At which biaxial strain in the (0001) plane does the density of GeSb2Te2S2 (R3m) reach 5.44 g/cm³, within 0.01 g/cm³? We answer this with rev-vdW-DF2 calculations in VASP 6.6.1. Only the settings 0, +1, +2 and +3 % are available, so the search is limited to these values.

We start at 0 % and get 5.58 g/cm³. The value so far is too high. Since stretching a crystal usually lowers its density, we move to +2 %, which gives 5.49 g/cm³.

A straight line through the last two runs reaches the target at about +3.1 %. The nearest available setting is +3 %, which gives 5.44 g/cm³. The result matches the target within the tolerance, so we stop here.